# Searching crystals of space group P31m for a wanted maximum zone-centre phonon frequency without LO shift

We search 8 crystals of space group P31m for a maximum zone-centre phonon frequency without LO shift of 299.6 cm⁻¹, within 20.0 cm⁻¹. Each candidate needs its own calculation. These use SevenNet-l3i5 in SevenNet 0.13.0.

For each candidate, the volume per atom is already known from previous calculations. The table collects them.

| candidate | volume per atom (Å³) |
|---|---|
| Rb3As5O9 | 22.04 |
| Al6Sb3As2P | 26.31 |
| K3As5O9 | 20.89 |
| In6AsN5 | 17.84 |
| Ga6Sb3As2P | 26.00 |
| Sc5AlN6 | 13.00 |
| In6Sb3As2P | 32.48 |
| Ga5InAs6 | 24.74 |

Earlier data on crystals of space group P31m help here. In these, the maximum zone-centre phonon frequency without LO shift is mostly lower where the volume per atom is larger. This tells us which candidate to try.

The first calculation is for Rb3As5O9. It gives 803.1 cm⁻¹. Too high. We move to a larger volume per atom and choose In6Sb3As2P (32.48 Å³). The result is 296.8 cm⁻¹. The tolerance is met. We have found the crystal we were looking for.